Question: which pressure gives Ga2In2SbAs2P (C2) a lattice parameter a of 12.79 Å, to within 0.02 Å? Runs with GPAW 26.7.0 at the PBEsol level settle it. Runs are available only at 0, 2, 4 and 6 GPa.

First result: 13.15 Å, at 0 GPa. The value so far is too high. Since pressure usually shortens the lattice parameters, the next setting is 4 GPa, which gives 12.90 Å.

A straight line through the last two runs reaches the target near 5.8 GPa. The nearest available setting, 6 GPa, gives 12.79 Å. This lies close enough to the target of 12.79 Å, and the search is complete after three runs.